Strain along [11-20] under uniaxial stress needed for a given mean nearest-neighbour distance in MoP (WC type)

The mean nearest-neighbour distance of MoP (WC type) is to be brought to 2.4185 Å, within 0.0008 Å, by varying the strain along [11-20] under uniaxial stress. Each run is an LDA calculation in VASP. Only the settings -3, -2, -1 and 0 % are available for runs.

First run: 0 %, giving 2.4292 Å. −1 % is chosen next, because the value is too high and stretching a crystal usually moves its atoms apart. It gives 2.4247 Å.

The last two runs give a linear estimate of about −2.4 %. At −2 %, the nearest available setting, the result is 2.4204 Å. The step helped but did not reach the target. A run further on, at −3 %, yields 2.4164 Å. No setting meets the target. −3 % and −2 % are neighbours whose results bracket 2.4185 Å, but neither lies within the tolerance. The closer is −2 %, with 2.4204 Å. A straight line between the two reaches 2.4185 Å at about −2.5 %.